**Finding the share of S replaced by Se at which LiSbS2 (P2_1/m) reaches a target formation energy**

At what share of S replaced by Se is the formation energy of LiSbS2 (P2_1/m) −0.709 eV/atom, to within 0.005 eV/atom? We find out with PW91 calculations in SIESTA. Runs are possible only at 0, 25, 50, 75 and 100 %.

We start at 25 % and get −0.695 eV/atom.

The value lies above the target, and a single point gives no direction. We therefore try 0 % and get −0.722 eV/atom. The target, −0.709 eV/atom, falls between two neighbouring settings, 0 % and 25 %. Neither result lies within the tolerance, so no setting fits. 0 % comes nearest with −0.722 eV/atom. By linear interpolation, the target corresponds to about 12 %.